Runs with HSE06@PBE in GPAW are used to find the strain along [0001] under uniaxial stress at which Ba2LaTaO6 (R-3) reaches a minimum direct gap of 5.44 eV. A deviation of up to 0.01 eV is accepted. Structure relaxation was done separately, with PBE. Calculations can be done for -2.25, -1.5, -0.75 and 0 % and for no other setting.

A run at 0 % comes first. It gives 5.53 eV.
The first run at an extreme setting gave a value that was too high. This leaves settings on one side only. We therefore try −0.75 %. The result is 5.51 eV.
The last change was in the right direction. It was too small, so −2.25 % comes next. It yields 5.43 eV.
The result lies within the tolerance. No further runs are needed.